Using VASP 6.6.1 with r2SCAN, several runs were made to find the strain along [0001] under uniaxial stress at which Y3InN4 (R-3m) has a minimum direct gap of 1.940 eV, allowing a difference of 0.004 eV. Calculations can only be carried out at the following settings: -2.4, -1.6, -0.8 and 0 %.

The search starts at 0 %, where the result is 1.857 eV. Since the first result was too low and it came from the setting at the very end of the range, the search had to move in the only direction left. This led to -1.6 %, which gave 1.919 eV. The last two results suggest, using a straight line, that the target lies at about -2.14 %. The run at -2.4 %, the nearest available setting, gives 1.940 eV. This result is close enough to the target of 1.940 eV, and the search stops after three runs.